The question is which of 14 films with (10-11) faces has a density of states near the Fermi level of 0.9 states/eV per atom, within 0.1 states/eV per atom. The density of states near the Fermi level is calculated with PBEsol in the unnamed code, one candidate at a time.

Earlier calculations give the mean nearest-neighbour distance of each candidate, as listed in the table below.

| candidate | crystal structure | film | mean nearest-neighbour distance (Å) |
|---|---|---|---|
| AlGaFe3(10-11) | R-3m | 4.2 Å | 2.38 |
| Cd2Ag4Pd21(10-11) | – | 11 Å, Cd at the surface | 2.70 |
| FeNi2Pt2(10-11) | R-3m | 6.9 Å | 2.45 |
| Pt4Os(10-11) | R-3m | 4.8 Å | 2.55 |
| Ta2N(10-11) | P-31m | 10.0 Å | 2.09 |
| Ti9S2O7(10-11) | – | 7 Å, S at the surface | 2.01 |
| Ti3Sn(10-11) | P6_3/mmc | 3.4 Å | 2.63 |
| ZrO(10-11) | P-62m | 10.4 Å | 2.12 |
| HfB2(10-11) | P6/mmm | 14.9 Å | 2.01 |
| Fe4Sn3Pb(10-11) | – | 8 Å, Pb at the surface | 2.55 |
| AgSnBi(10-11) | R-3m | 11.5 Å | 2.85 |
| Fe2Ni3(10-11) | R-3m | 8.5 Å | 2.40 |
| Al3In2B10(10-11) | – | 10 Å, In at the surface | 1.91 |
| Ag2Pd7(10-11) | – | 11 Å, Ag at the surface | 2.69 |

For films with (10-11) faces, earlier calculations indicate that where the mean nearest-neighbour distance is larger, the density of states near the Fermi level is mostly higher as well. This trend steers the search.

1. The first candidate is FeNi2Pt2(10-11), with a calculated density of states near the Fermi level of 1.4 states/eV per atom.
2. The value is too high, which points to a smaller mean nearest-neighbour distance. The next choice, ZrO(10-11) at 2.12 Å, yields 0.3 states/eV per atom.
3. By a linear estimate from the last two results, the target corresponds to a mean nearest-neighbour distance near 2.30 Å. The closest remaining candidate is AlGaFe3(10-11) (2.38 Å), which yields 0.9 states/eV per atom.

This meets the target of 0.9 states/eV per atom within the tolerance, so this crystal is the match, after three runs.